# Search over strain along [001] under uniaxial stress for a chosen uniaxial stress of Ba3In2O6 (I4/mmm)

A uniaxial stress of -3.05 GPa, within 0.30 GPa, is targeted for Ba3In2O6 (I4/mmm) by varying the strain along [001] under uniaxial stress. All runs were made in MACE with MACE-MPA-0. The available settings are limited to -2.4, -1.2, +1.2 and +2.4 %.

At -1.2 %, a value of -1.39 GPa is obtained. The value so far is too high. Since more stretching needs more tensile stress, the next run uses -2.4 %, which gives -2.85 GPa. The target of -3.05 GPa is thus met within tolerance, and the search stops here.